A search was undertaken among 10 films with (11-20) faces for a surface energy of 0.430 J/m², within 0.030 J/m². Candidates are treated individually, with r2SCAN in the unnamed code. The table below records the mean nearest-neighbour distance of the candidates, taken from earlier calculations.

```
candidate         crystal structure   film  mean nearest-neighbour distance (Å)
Zn4SeS3(11-20)                 P3m1  3.8 Å                                 2.26
TiWC2(11-20)                  P-6m2  5.4 Å                                 2.02
In3AsP2(11-20)                 P3m1  8.4 Å                                 2.55
ZnS(11-20)                 wurtzite  5.8 Å                                 2.27
Cd5SeS4(11-20)                  R3m  8.5 Å                                 2.50
Si3GeSnC3(11-20)               P3m1  5.0 Å                                 1.93
GaBiTeO6(11-20)                P312  7.8 Å                                 1.92
Ga2BiSb(11-20)                  R3m  6.7 Å                                 2.68
SrCuAs(11-20)              P6_3/mmc  6.3 Å                                 2.59
GaInSb2(11-20)                  R3m  8.9 Å                                 2.69
```

The choice among the candidates draws on earlier results for films with (11-20) faces, in which those with a larger mean nearest-neighbour distance mostly have a lower surface energy.

The search started from Ga2BiSb(11-20), for which the calculated surface energy is 0.489 J/m². As the value is too high, the search moved to a larger mean nearest-neighbour distance, taking GaInSb2(11-20) (2.69 Å). The outcome was 0.450 J/m². The result matches the target of 0.430 J/m², so this is the crystal that was looked for.